## Finding the biaxial strain in the (001) plane at which Pb3Se2S (Immm) reaches the wanted volume per atom

My goal was a volume per atom of 30.0 Å³ for Pb3Se2S (Immm), within 0.1 Å³, by adjusting the biaxial strain in the (001) plane. I did the calculations in the unnamed plane-wave code at the PBE level. Of all the settings, only -1.2, 0, +1.2 and +2.4 % are open to me for runs.

The first calculation was at +1.2 %. It came out at 29.5 Å³.

The value so far was too low. Since stretching a crystal usually gives it more volume, I knew which side to go to, and the next run at +2.4 % gave 30.0 Å³.

This meets the target of 30.0 Å³ within the tolerance, and I ended the search after two runs.